A screen of crystals of space group I4/mmm by density

The target is a density of 6.71 g/cm³, within 0.30 g/cm³. There are 9 crystals of space group I4/mmm to choose from. Candidates are calculated one by one, using SevenNet-0 in SevenNet.

The table lists the mean atomic mass of each candidate. These values are already known.

```json
[
  {"candidate": "Ag5Au4", "mean atomic mass (u)": 147.47},
  {"candidate": "Hf4N3", "mean atomic mass (u)": 108.00},
  {"candidate": "SrLa2Cu2O6", "mean atomic mass (u)": 53.50},
  {"candidate": "CeNi2Ge2", "mean atomic mass (u)": 80.55},
  {"candidate": "Sr2Bi", "mean atomic mass (u)": 128.07},
  {"candidate": "Ce2BiO2", "mean atomic mass (u)": 104.24},
  {"candidate": "HgPb2F6", "mean atomic mass (u)": 81.00},
  {"candidate": "Ta3Cu2", "mean atomic mass (u)": 133.99},
  {"candidate": "LaCu2Ge2", "mean atomic mass (u)": 82.25}
]
```

The choice is guided by earlier results. In crystals of space group I4/mmm, the mean atomic mass and the density mostly rise together. A higher mean atomic mass points to a higher density.

LaCu2Ge2 is calculated first. The result is 7.44 g/cm³. The value is too high. The next crystal, CeNi2Ge2, has a lower mean atomic mass: 80.55 u. It gives 8.00 g/cm³. This step went the wrong way. CeNi2Ge2 was chosen for its mean atomic mass, but the result moved away. The mean atomic mass alone does not decide. The search continues. Since that is too high, we choose SrLa2Cu2O6, with a lower mean atomic mass of 53.50 u, and obtain 6.52 g/cm³. The search ends here. This crystal is the one sought.